We ask at which strain along [010] under uniaxial stress the transverse strain of Si2GeN4 (P2_1/m) reaches -0.15 %, within 0.03 %, and answer this with calculations using PBEsol in VASP. We restrict the runs to -1.6, -0.8, +0.8 and +1.6 %, and no intermediate settings are computed.

At +1.6 %, the first calculation yields -0.31 %. The current result is too low, and a crystal that is stretched in one direction usually shrinks across it. The next run therefore uses +0.8 % and yields -0.16 %. This is within the tolerance of the target value, so the search ends.